Finding a crystal with a chosen maximum atomic spin moment among crystals that contain oxygen

Which of 14 crystals that contain oxygen has a maximum atomic spin moment of 3.736 μB, within 0.100 μB? To answer this, the maximum atomic spin moment is calculated for one candidate at a time with PBE in GPAW. The following table lists the density of states near the Fermi level of the candidates, drawn from calculations carried out earlier.

| candidate | structure | DOS within 0.2 eV of the Fermi level (states/eV per atom) |
|---|---|---|
| MnCrO2 | I4_1/amd | 0.27 |
| Ba2VMoO6 | P4/mmm | 0.39 |
| VO2 | P4_2/mnm | 0.51 |
| MnFeSb2O6 | R3 | 0.26 |
| BaSrRu2O6 | Imm2 | 0.38 |
| Fe2O3 | R-3c | 0.80 |
| Sr2NbVO6 | P4/mmm | 0.28 |
| TiFeO3 | R-3 | 0.43 |
| TiNbO4 | Imm2 | 0.59 |
| FeNiO3 | R32 | 0.66 |
| FeNi2TeO6 | R3 | 0.24 |
| LaTiO3 | P3m1 | 0.48 |
| ZnCuO2 | P3m1 | 0.71 |
| BaHfTi2O6 | P4/mmm | 0.49 |

For crystals that contain oxygen, previous results indicate that the density of states near the Fermi level and the maximum atomic spin moment tend to move in opposite directions, a higher density of states near the Fermi level mostly accompanying a smaller maximum atomic spin moment. The next candidate is chosen with this in mind.

The search starts with Ba2VMoO6, which gives 1.099 μB.

Since the result falls short of the target, FeNi2TeO6 is chosen next for its lower density of states near the Fermi level of 0.24 states/eV per atom. Its value is 3.778 μB.

This is the crystal sought, as its value is close enough to 3.736 μB.